Which pressure gives LiBC (P6_3/mmc) a lattice parameter c of 6.8606 Å, within 0.0200 Å, is determined here by calculations with PBEsol in ABINIT 10.8.3. Runs could be performed at 0, 3, 6 and 12 GPa and at no other settings.

A first calculation at 0 GPa gives 6.9556 Å.

Here the value was too high, and pressure usually shortens the lattice parameters. The next setting chosen on that basis was 3 GPa, giving 6.8520 Å. That result is within the tolerance, and no further runs were needed.